The question was which of 12 crystals of three elements reaches an elastic constant C33 of 84.9 GPa within 20.0 GPa, and we answered it by calculating one candidate at a time with MACE-MPA-0 in MACE.

The volume per atom of every candidate is available from earlier calculations and is collected here.

| candidate | structure | volume per atom (Å³) |
|---|---|---|
| AlInSe3 | R-3c | 23.5 |
| Ni3SnBi | P-6m2 | 16.8 |
| Zn2AsBr | R-3m | 21.1 |
| Co3Ag3Sn2 | R3m | 16.4 |
| ZrCuN2 | R-3m | 11.0 |
| TaNb3N4 | P-6m2 | 10.9 |
| FeAuPt2 | P4/mmm | 15.5 |
| In6P5N | P31m | 24.3 |
| Si4GeC5 | I-4 | 10.9 |
| CuPdSn2 | P-3m1 | 20.1 |
| TaWC2 | P4/mmm | 10.8 |
| Al7Sb3P4 | R3m | 24.1 |

In earlier results for crystals of three elements, the elastic constant C33 was mostly lower where the volume per atom was larger. The search uses this as a guide.

1. A first calculation for ZrCuN2 yields an elastic constant C33 of 214.1 GPa.
2. The result exceeds the target, so the next choice was FeAuPt2, with its larger volume per atom of 15.5 Å³. It gives 281.6 GPa.
3. The outcome for FeAuPt2 runs against the rule of thumb, showing that the volume per atom does not account for everything. The search continued. Since the result is too high, we chose Zn2AsBr, whose volume per atom is larger at 21.1 Å³, and obtained 79.3 GPa.

That is close enough to the target, 84.9 GPa, and the search ends with this crystal after three runs.